On the share of Cl replaced by Br required for a prescribed in-plane Young's modulus of MgCl2 (single layer)

We determine the share of Cl replaced by Br at which the in-plane Young's modulus of MgCl2 (single layer) reaches 37.75 N/m to within 0.20 N/m, using PBEsol calculations performed with VASP. Runs could be performed exclusively at 0, 16.7, 66.7, 83.3 and 100 %, and no intermediate settings were considered.

The first run, at 83.3 %, gives 34.08 N/m. The first value is below the target, and a single point cannot show the trend. A run at 100 % therefore follows, giving 33.49 N/m. The direction proved wrong. A run at 66.7 %, on the opposite side, gives 34.69 N/m. The change was in the correct direction yet insufficient. Continuing to 16.7 % yields 36.92 N/m. The result approached the target without attaining it, and the next setting, 0 %, lies further on. It returns 37.83 N/m. The value thus meets the target of 37.75 N/m within the stated tolerance, and the search ends here after five runs.

A summary of all runs, arranged in the order in which they were made, is provided below.

| share replaced (%) | in-plane Young's modulus (N/m) |
|---|---|
| 83.3 | 34.08 |
| 100 | 33.49 |
| 66.7 | 34.69 |
| 16.7 | 36.92 |
| 0 | 37.83 |